## Finding the pressure that gives CoCuAg (Imm2) the wanted lattice parameter a

The goal is a lattice parameter a of 2.588 Å, within 0.002 Å, for CoCuAg (Imm2). The setting to adjust is the pressure, and each run uses PBEsol in VASP. The settings that can be run are 0, 3, 6 and 9 GPa, and nothing in between.

A first calculation at 6 GPa yields 2.600 Å.

So far the result is too high, and it is known that pressure usually shortens the lattice parameters. The search therefore continues with 9 GPa and obtains 2.589 Å. With this, the result is within the tolerance and we stop after two runs.